The question here is which of 8 crystals of space group I-4m2 has a longitudinal speed of sound of 6.39 km/s, within 0.09 km/s. We calculate the longitudinal speed of sound for one candidate at a time, using PBE+D3(BJ) in CP2K.

For every candidate we already know the mean atomic mass, as listed below.

| candidate | mean atomic mass (u) |
|---|---|
| Zn3SeS2 | 57 |
| GaIn2N3 | 57 |
| In3As2N | 85 |
| Al3SbAs2 | 59 |
| Al3As2P | 44 |
| Cd3SeS2 | 80 |
| AlIn2As3 | 80 |
| Al3As2N | 41 |

In crystals of space group I-4m2, as earlier results show, the longitudinal speed of sound mostly decreases as the mean atomic mass becomes higher. This served as our guide in the search.

1. The search begins with Al3SbAs2. Its longitudinal speed of sound is 5.35 km/s.
2. The last result falls short, so we go to Al3As2N, where the mean atomic mass is lower (41 u). The calculation gives 6.41 km/s.

This crystal therefore meets the requirement, which completes the search after two runs.